Which strain along [11-20] under uniaxial stress gives CsLaNF (R3m) the wanted density

At which strain along [11-20] under uniaxial stress does the density of CsLaNF (R3m) reach 5.63 g/cm³, within 0.01 g/cm³? We answer this with PBE+D3(BJ) calculations in CP2K 2026.2. We can run the calculation at -3, -1.5, 0, +1.5 and +3 %, but not at any other setting.

At +1.5 %, the first result is 5.55 g/cm³. The value so far is too low. Since stretching a crystal usually lowers its density, the next run moves to -1.5 %. It gives 5.63 g/cm³. The result is close enough to 5.63 g/cm³, and no further runs are needed.